The question addressed was at what biaxial strain in the (0001) plane the band gap of BN (P6_3/mmc) would be 3.63 eV, with a tolerance of 0.02 eV. It was answered by a series of GFN1-xTB calculations in tblite. No settings other than -4.5, -3, -1.5 and 0 % could be used for the runs.

The initial setting was 0 %, for which 3.35 eV was obtained. Because the opening run sat at an extreme of the range and its result fell short of the target, the search continued from the one side left open. Setting -1.5 % was tried next and yielded 3.49 eV. Drawing a straight line through the two most recent results gave an estimate of about -3.0 %. At -3 %, the nearest setting available, the value was 3.62 eV. This value satisfied the tolerance set for the target, and the search finished after three runs in total.